Finding the strain along the line at right angles to a shortest lattice vector under uniaxial stress at which AlCuTe2 (single layer) reaches the wanted electron affinity

At which strain along the line at right angles to a shortest lattice vector under uniaxial stress does the electron affinity of AlCuTe2 (single layer) come to 3.713 eV, within 0.030 eV? We answer this with PBEsol calculations in VASP. Only the settings 0, +1.5, +3 and +6 % are available for runs.

The first run, at 0 %, gives 3.410 eV. Result of the first run: too low, at the end of the range of settings. The search therefore continues on the one remaining side, with +3 %, which gives 3.713 eV. The target, 3.713 eV, is met within tolerance. Search complete.